The search covers 13 crystals of three elements, with a target effective electron mass of 0.202 mₑ and a tolerance of 0.020 mₑ. The effective electron mass of one candidate at a time is calculated with LAK in VASP 6.6.1.

The table lists the minimum direct gap of the candidates, as obtained in earlier calculations.

```
candidate	structure	minimum direct gap (eV)
Hf3SnO8	C222	4.88
YAlN2	P4/mmm	0.92
ZnPbS2	R-3m	1.76
ScInN2	P3m1	1.97
CaZrO3	cubic perovskite	4.38
In5As4P	I-4m2	0.44
ZrHf3O8	C2/m	4.28
Ga4As3P	Cm	1.30
Zn2TeSe	R3m	1.17
GeSn3O8	P2	2.25
HfTiS4	I-4m2	0.95
Li4BrN	R-3m	2.64
NaAgS	I4/mmm	2.88
```

In earlier results for crystals of three elements, the effective electron mass is mostly larger when the minimum direct gap is larger. This relation is used to select the next candidate.

The calculation for Hf3SnO8, chosen first, gives an effective electron mass of 0.646 mₑ.

Since the value exceeds the target, a crystal with a smaller minimum direct gap is chosen next. This is GeSn3O8, at 2.25 eV, which gives 0.215 mₑ.

This matches the target within the tolerance, so this crystal is the one sought.